The search described below seeks the pressure at which ScSb (rock salt) has a longitudinal speed of sound of 4.701 km/s, within 0.010 km/s, with every run done with PET-OMAD-S in UPET 0.3.1. Runs are available at 0, 1.5, 3 and 4.5 GPa and at no other settings, which means the setting in question can only be one of these.

The search begins at 0 GPa, where the result is 4.533 km/s.

With the first run placed at an extreme setting and its result too low, the remaining choices all lay on one side of it. The search therefore continued with 1.5 GPa, and the result there was 4.698 km/s. This satisfies the tolerance, and the search is complete.